Task: find the biaxial strain in its plane at which AgBiPCl (single layer) has a film height of 4.367 Å (tolerance 0.008 Å). Method: rSCAN, in VASP. Runs can be made only at -1, 0, +1 and +2 %.

At +1 %, the first run gives 4.414 Å. Above the target, with no direction known from a single run. Run 2, at −1 %: 4.518 Å. Estimate (straight line, last two runs): +1.9 %. Available setting closest to it: +2 %, with 4.363 Å. This is within the tolerance, and the search ends.

All runs described above are listed below in the order in which they were made.

| strain (%) | height (Å) |
|---|---|
| 1 | 4.414 |
| −1 | 4.518 |
| 2 | 4.363 |